Here, 12 carbon interstitials are candidates. One of them should have a defect formation energy of 1.478 eV, within 0.200 eV. The candidates are calculated one by one with PBEsol, using VASP. For each candidate, maximum shift of a host atom has already been calculated. The results are given in the table.

| candidate | crystal structure | defect | max. shift of a host atom (Å) |
|---|---|---|---|
| AlCuIr | Pmmm | C interstitial, cell of 25 atoms | 1.1 |
| Hf4CN3 | I4/mmm | C interstitial, cell of 33 atoms | 1.4 |
| TiSi | Pnma | C interstitial, cell of 33 atoms | 0.2 |
| NbMoC2 | P-3m1 | C interstitial, cell of 37 atoms | 0.1 |
| TaAl10Cu | R-3 | C interstitial, cell of 37 atoms | 0.2 |
| Ta2O5 | Cmmm | C interstitial, cell of 29 atoms | 0.7 |
| C | P6_3/mmc | C interstitial, cell of 49 atoms | 0.7 |
| PtSnTe4 | P2/m | C interstitial, cell of 25 atoms | 1.1 |
| Pd | P6_3/mmc | C interstitial, cell of 37 atoms | 0.1 |
| CoNiB2 | Amm2 | C interstitial, cell of 25 atoms | 0.3 |
| ZrHf3N4 | Pmmm | C interstitial, cell of 33 atoms | 1.4 |
| W2C | P-31m | C interstitial, cell of 28 atoms | 0.1 |

Earlier results are available for carbon interstitials. They show that those with a larger maximum shift of a host atom mostly have a higher defect formation energy, and the candidates are chosen accordingly.

1. The search begins with the C interstitial in NbMoC2. It gives 1.116 eV.
2. The value is too low. The next candidate, the C interstitial in TiSi, has a larger maximum shift of a host atom (0.2 Å). For it, 1.597 eV is obtained.

This is the crystal that was looked for, and the search ends.